Using MACE 0.3.16 with MACE-MPA-0, we vary the biaxial strain in the (001) plane for BaSrNb2O6 (Fm-3m) until its volume per atom comes to 13.507 Å³, within 0.020 Å³. Only the settings -2.25, -1.5, -0.75 and 0 % can be computed, and the search is restricted to them.

At 0 %, the first result is 13.936 Å³.

So far the result is too high. It is known that stretching a crystal usually gives it more volume. This points to -0.75 % as the next setting, which yields 13.790 Å³.

A linear estimate from the last two runs puts the target near -2.20 %. We run at -2.25 %, the closest available setting, and obtain 13.506 Å³.

That meets the target of 13.507 Å³ within the tolerance. The search ends after three runs.

Every run described above appears in the following table, in order of execution.

```
strain (%)	volume per atom (Å³)
0	13.936
-0.75	13.790
-2.25	13.506
```